### Finding a crystal with the wanted band gap among crystals that contain hafnium

We search 14 crystals that contain hafnium for one with a band gap of 2.69 eV, within 0.10 eV, and calculate each candidate in turn with TPSS in VASP. We relax the crystal structures with PBE before these calculations. The following table gives the mean atomic mass, known in advance, for each candidate.

```
candidate   structure  mean atomic mass (u)
Sr2ZrHfO6        P4/m                    54
HfSi2GeO8         P-1                    36
HfWO5            I4mm                    63
Hf2TiCN2         P3m1                    74
Sr2HfSnO6        C2/m                    57
Sr2HfSnO6        P4/m                    57
HfTiSn2O6        Pmm2                    56
Hf4Si3Ge         P2/m                   109
Hf2WMoSi8        C222                    72
Hf2TiN3        I4/mmm                    74
HfTi2CN2         P3m1                    52
Hf3SnO8          C2/m                    65
HfTaMo2Si4       Pmmm                    83
HfAl2PbO6         R32                    54
```

The choice of candidates follows earlier results for crystals that contain hafnium, in which those with a higher mean atomic mass mostly show a smaller band gap.

1. Our first calculation, for Sr2HfSnO6 (P4/m), yields 3.40 eV.
2. This is too high, so we move to a crystal with a higher mean atomic mass: Hf3SnO8, with 65 u. It gives 2.74 eV.

This crystal meets the target of 2.69 eV, so the search ends after two runs.